Among 14 crystals that contain selenium, the one with an effective electron mass of 0.246 mₑ, within 0.020 mₑ, is sought. The effective electron mass is calculated for one candidate at a time, with PBE+D3(BJ) in GPAW. Values of minimum direct gap from earlier calculations are available for all candidates. They are shown here.

```
candidate    structure  minimum direct gap (eV)
WSe3            P4/ncc                      0.4
Al2SeS          P6_3mc                      2.3
Bi2Se3            Pnma                      0.9
As2Se2S             Cm                      0.8
Ga2InSe2S           Cm                      0.8
Ga2In2Se3S          Cm                      0.6
HfSn3Se4S4          Pm                      0.8
SnTeSeO8          P3m1                      1.1
Mo4Te3Se2S3         Pm                      0.9
In2SeS            C2/m                      0.9
Hf3SeS5           P31m                      1.5
Cu2WSe2S2         Cmm2                      1.5
WMo2SeS5          P3m1                      1.5
WMo3Se2S6        P-6m2                      0.8
```

For crystals that contain selenium, earlier results indicate that minimum direct gap and effective electron mass mostly rise together. The candidates are chosen with this in mind. A first calculation is made for As2Se2S. It gives 0.158 mₑ. The result is too low. A larger minimum direct gap is therefore sought. Bi2Se3 is chosen (0.9 eV), and it gives 0.259 mₑ. This crystal meets the requirement. The search is finished after two runs.